For MoS2 (P6_3/mmc), we search for the biaxial strain in the (0001) plane that brings the effective hole mass to 0.891 mₑ. A result within 0.009 mₑ counts as a match. The method is PBE+D3(BJ), and the program is VASP. The runs are limited to -3, -2, -1 and 0 %.

The first result, at 0 %, is 0.708 mₑ. The search started at one end of the range, and the result was too low. That leaves only the settings on one side. I chose -1 % for the next run. The result was 0.758 mₑ. Fitting a straight line to the last two runs, we expect the target at about -3.7 %. We run at -3 %, as close as we can get. The result is 0.888 mₑ. This is within the tolerance, and the search is finished.